The question is which of 15 crystals that contain chlorine has a band gap of 1.81 eV, within 0.20 eV. The band gap is calculated with LDA in FLEUR, one candidate after the other. Structure relaxation was done with PBEsol prior to the calculations listed here.

The mean atomic mass is already known for each candidate:

```
candidate	mean atomic mass (u)
K2ClF (P4/mmm)	33
CaBrCl (P2/m)	52
Cs2Pb2BrCl5 (Cmmm)	94
BaZnCl2F2 (R-3m)	52
PbCl2 (Pnma)	93
BaCl2 (Pnma)	69
K4Cl3F (Pm-3m)	35
BaSrBiCl (P4/mmm)	117
In2CuCl3 (P-3m1)	67
Tl2BrCl (R-3m)	131
Cs2NaLaCl6 (Fm-3m)	64
AuCl (wurtzite)	116
Ag3ClF2 (I4/mmm)	66
SrCl2 (fluorite)	53
Cs2TeCl6 (Fm-3m)	67
```

The choice follows a trend seen in earlier results for crystals that contain chlorine. When the mean atomic mass is higher, the band gap is mostly smaller.

1. First we calculate AuCl. The band gap is 0.00 eV.
2. This is too low. So a crystal with a lower mean atomic mass is next: PbCl2, with 93 u. It gives 3.62 eV.
3. A straight line through the last two results puts the target at a mean atomic mass of about 104 u. Among those left, Cs2Pb2BrCl5 comes nearest (94 u). It gives 1.83 eV.

This crystal meets the target of 1.81 eV. The search ends here.